The aim is to find which of 13 crystals that contain boron has a density of 5.7 g/cm³, within 0.1 g/cm³. The density is calculated for one candidate at a time with AM05 in VASP. Known values of mean atomic mass for each candidate are given in the table.

```
candidate           mean atomic mass (u)
Li2YB2C (I4/mmm)                    22.7
BN (zinc blende)                    12.4
MnB2 (P6/mmm)                       25.5
Hf3TiB4 (Cmmm)                      78.3
B6P (R-3m)                          13.7
InBO3 (R-3c)                        34.7
B2SbAs (P-4m2)                      54.6
ScGaB2N4 (Amm2)                     24.0
BAs (zinc blende)                   42.9
Cs2GaBSe6 (P2_1)                    82.0
AlB2PN2 (I-4m2)                     17.9
BSb (zinc blende)                   66.3
Cd3Si3B2C2 (P-6m2)                  46.7
```

The choice was guided by earlier results for crystals that contain boron, in which a higher mean atomic mass mostly comes with a higher density.

BSb is calculated first. Its density is 6.1 g/cm³.

Because the result is too high, B2SbAs is calculated next, as its mean atomic mass of 54.6 u is lower. It gives 5.8 g/cm³.

With this result the search is complete: this crystal is the one required.